The search covers 9 crystals of space group Pm and seeks a mean nearest-neighbour distance of 2.5688 Å, within 0.0200 Å. The mean nearest-neighbour distance of each candidate is calculated separately with PBEsol in VASP 6.6.1.

Each candidate's mean atomic mass is known in advance and appears in the following table.

| candidate | mean atomic mass (u) |
|---|---|
| TaWTe3S | 129.9 |
| YSc6Ga3N10 | 35.4 |
| SiGeSnN4 | 39.4 |
| ZrTi2TaSi4 | 60.0 |
| Cd8Se7S | 92.8 |
| Ge2SnPb | 117.8 |
| Ni3CuAg2Sn2 | 86.6 |
| AlGa2As3 | 65.2 |
| CoPdSi | 64.5 |

For crystals of space group Pm, earlier results indicate that the mean atomic mass and the mean nearest-neighbour distance mostly rise together: a higher mean atomic mass tends to accompany a larger mean nearest-neighbour distance. The choice of candidates follows this.

The search starts with YSc6Ga3N10, whose mean nearest-neighbour distance comes out as 2.1459 Å.

Because the result is too low, Ni3CuAg2Sn2 is calculated next. Its mean atomic mass of 86.6 u is higher, and it yields 2.5727 Å.

This crystal fulfils the condition, which concludes the search.